So, for Te (P3_121), we're looking for the biaxial strain in the (11-20) plane where the volume per atom comes out at 31.989 Å³, within 0.060 Å³. Each run is a PBE+D3(BJ) calculation in VASP. Before guessing, remember that the setting can only be -1.5, -0.75, 0, +0.75 and +1.5 %, because those are the runs we are able to do.

We start at -0.75 % and get 31.761 Å³. We are too low at this point. The physics helps here: stretching a crystal usually gives it more volume. So we move to 0 %, and that gives 32.029 Å³. Close enough to 31.989 Å³, and the search ends after two runs.